## Finding the share of Cd replaced by Mg that gives Cd4Te2SeS (Pmm2) a chosen effective electron mass

Calculations with PBEsol in GPAW are used to find the share of Cd replaced by Mg at which Cd4Te2SeS (Pmm2) has an effective electron mass of 0.177 mₑ. A deviation of up to 0.009 mₑ is accepted. The available settings are 0, 25, 50, 75 and 100 %, and no others can be run.

The first run, at 50 %, gives 0.141 mₑ. That is too low. One run does not show which way to go, so a second run is made at 0 %. It gives 0.054 mₑ. A straight line through the last two runs reaches the target at about 71 %. The nearest available setting is 75 %, which gives 0.182 mₑ. That lies within the tolerance around the target of 0.177 mₑ. The search stops here.

All runs are collected here in the order they were carried out.

```
share replaced (%)  electron mass (mₑ)
50                               0.141
0                                0.054
75                               0.182
```